Calculations with r2SCAN in VASP 6.6.1 determine at which biaxial strain in the (11-20) plane the mean nearest-neighbour distance of CuAg (P3m1) reaches 2.5935 Å, to within 0.0020 Å. Calculations are available only at -2.25, -1.5, -0.75 and 0 %.

Starting at -2.25 %, the value is 2.5669 Å.

The current value is too low, and stretching a crystal usually moves its atoms apart. This points to -0.75 % as the next setting. It gives 2.5934 Å.

This matches the target within the tolerance. The search ends here, after two runs.